The biaxial strain in the (0001) plane is varied for GaIn5N6 (P3m1). The aim is an in-plane stress of -3.6 GPa, with a tolerance of 0.7 GPa. UPET computes each run with PET-OMat-S. The available settings are -3, -1.5, +1.5 and +3 %. No others can be used.

We start at +3 %. The result is 6.4 GPa. The value so far is too high. We know that more stretching needs more tensile stress. The next setting is therefore +1.5 %. It gives 3.5 GPa. A linear estimate puts the target at about -2.2 %. The closest setting we can use is -1.5 %. This yields -3.8 GPa. This matches the target of -3.6 GPa within the tolerance. The search ends after three runs.